Here we search 9 films that contain tungsten for a surface energy of 1.1 J/m² within 0.1 J/m². We run PET-OMat-S calculations in UPET, one candidate after the other. From earlier calculations we already know the mean nearest-neighbour distance of every candidate. These values are collected in the following table.

```
candidate        crystal structure    film  mean nearest-neighbour distance (Å)
TiWO4(100)                 P-42_1m   9.6 Å                               1.9155
MnW(010)                      Cmmm  12.8 Å                               2.5801
TiW4(001)                     C2/m   8.2 Å                               2.6130
NbAl6W(010)                   C2/m   3.9 Å                               2.6038
W2Mo3(100)                    C2/m   6.4 Å                               2.6076
IrWO5(010)                    Amm2   5.9 Å                               1.9126
W3Mo2(010)                    Fmmm   4.4 Å                               2.5880
HfNbW2C3(11-20)                R3m   7.9 Å                               2.0994
Ta2NbWMo2(010)                Cmm2   6.9 Å                               2.7356
```

We can use what is known about films that contain tungsten. In earlier results, those with a larger mean nearest-neighbour distance mostly had a higher surface energy, and we choose the next candidate accordingly.

We begin with TiW4(001), which gives 3.6 J/m².

Too high. We therefore choose IrWO5(010), with a smaller mean nearest-neighbour distance of 1.9126 Å, and obtain 0.8 J/m².

Drawing a straight line through the two latest results, we expect the target at a mean nearest-neighbour distance of about 1.9876 Å. We take TiWO4(100), at 1.9155 Å, and obtain 1.1 J/m².

This result agrees with 1.1 J/m² within the tolerance, and the search ends with this crystal after three runs.